Selection from films with (11-20) faces by surface energy

The aim was to find which of 15 films with (11-20) faces had a surface energy of 0.41 J/m², within 0.07 J/m². The surface energy was calculated for one candidate at a time with PET-OMat-S in UPET.

The table below lists the mean nearest-neighbour distance of each candidate, taken from earlier calculations.

| candidate | crystal structure | film | mean nearest-neighbour distance (Å) |
|---|---|---|---|
| GaBSb2(11-20) | P3m1 | 4.0 Å | 2.3234 |
| MgZn4Te5(11-20) | R3m | 4.3 Å | 2.6251 |
| InHgPSe(11-20) | R3m | 10.5 Å | 2.5580 |
| AgRu(11-20) | WC type | 8.1 Å | 2.5680 |
| LuSi2(11-20) | P6/mmm | 10.2 Å | 2.5442 |
| GaInAsN(11-20) | R3m | 3.6 Å | 2.1141 |
| AlIn4Sb5(11-20) | R3m | 4.6 Å | 2.7803 |
| GaIn4P5(11-20) | R3m | 8.2 Å | 2.4964 |
| TaSiC2(11-20) | R3m | 9.6 Å | 1.9167 |
| MgSiAs2(11-20) | P3m1 | 6.0 Å | 2.4116 |
| NbSiC2(11-20) | R3m | 9.6 Å | 1.9180 |
| NiRuGe4(11-20) | R-3m | 6.1 Å | 2.4615 |
| MoN(11-20) | P6_3/mmc | 5.6 Å | 2.0728 |
| TaNb2N3(11-20) | P-6m2 | 5.9 Å | 2.1051 |
| LiAlO2(11-20) | R-3m | 7.0 Å | 1.8794 |

Previous results for films with (11-20) faces indicated that the surface energy mostly fell as the mean nearest-neighbour distance rose, those with a larger mean nearest-neighbour distance having a lower surface energy. The search followed this. The search began with TaSiC2(11-20), which gave 1.86 J/m². Being too high, the result pointed to a larger mean nearest-neighbour distance. MgSiAs2(11-20) (2.4116 Å) was calculated next and gave 0.33 J/m². Drawing a straight line through the last two results gave a mean nearest-neighbour distance of about 2.3857 Å. GaBSb2(11-20), at 2.3234 Å, was closest among those left and gave 0.37 J/m². This one fell within the tolerance and was taken as the result of the search for 0.41 J/m².